## Target defect formation energy among oxygen vacancies

Which of 9 oxygen vacancies has a defect formation energy of 7.1 eV, within 0.1 eV? I calculate the defect formation energy with r2SCAN in VASP, one candidate at a time. For each candidate, the outward shift of the neighbours is available from earlier calculations:

\begin{tabular}{lrrr}
\hline
candidate & crystal structure & defect & mean outward shift of neighbours (Å) \\
\hline
CsP2H5O8 & P-1 & O vacancy (site 8 of 8), cell of 31 atoms & -0.7 \\
Zr3HfO8 & Amm2 & O vacancy (site 2 of 6), cell of 23 atoms & -0.1 \\
Ba3HfNb2O9 & P4/mmm & O vacancy (site 4 of 4), cell of 29 atoms & 0.0 \\
Hf2GeSnO8 & Pmmm & O vacancy (site 1 of 6), cell of 23 atoms & -0.1 \\
Ba2ZrSnO6 & P4/mmm & O vacancy (next to 1 Sn and 1 Zr), cell of 29 atoms & 0.0 \\
BaTi2PbO6 & Amm2 & O vacancy (site 2 of 4), cell of 29 atoms & 0.1 \\
Mg2Zr3O8 & P6\_3mc & O vacancy (next to 1 Mg and 3 Zr), cell of 25 atoms & 0.0 \\
MgCr2O4 & I4\_1/amd & O vacancy, cell of 27 atoms & 0.0 \\
Al3InO6 & R3 & O vacancy (4-fold site), cell of 39 atoms & -0.1 \\
\hline
\end{tabular}

In earlier results for oxygen vacancies, the defect formation energy mostly rises with the outward shift of the neighbours, so a larger outward shift of the neighbours points to a higher defect formation energy. I picked candidates on that basis.

My first calculation is for the O vacancy in CsP2H5O8 and gives 3.2 eV. To bring the value up, I pick the O vacancy in Ba3HfNb2O9, with a larger outward shift of the neighbours (0.0 Å), and get 7.1 eV. It matches the target of 7.1 eV, so the search ends with this crystal.